SiC (zinc blende): choosing the share of C replaced by Ge to obtain a given volume per atom

We seek the share of C replaced by Ge at which SiC (zinc blende) attains a volume per atom of 22.0 Å³, within 0.6 Å³, using PW91 calculations in GPAW 26.7.0. Calculations are, however, available only at 0, 25, 50, 75 and 100 %, so the answer must be drawn from these settings alone.

The calculation at 0 % returns 10.5 Å³. 25 % is taken next, because the first run, made at the outermost setting, returned a value that was too low and so left only one direction open. The value at 25 % is 12.9 Å³. The direction was correct and the distance insufficient. A run at 50 %, further along, gives 15.4 Å³.

The change was in the right sense but too small, and 75 %, beyond the last setting, is tried next. This yields 18.6 Å³. The last step went in the right direction but not far enough, so the next run is at 100 %, further on. It gives 22.0 Å³. The result lies within the tolerance, so no further runs are needed.

All the runs discussed in this section are collected below, in order of execution.

```
share replaced (%)  volume per atom (Å³)
0                                   10.5
25                                  12.9
50                                  15.4
75                                  18.6
100                                 22.0
```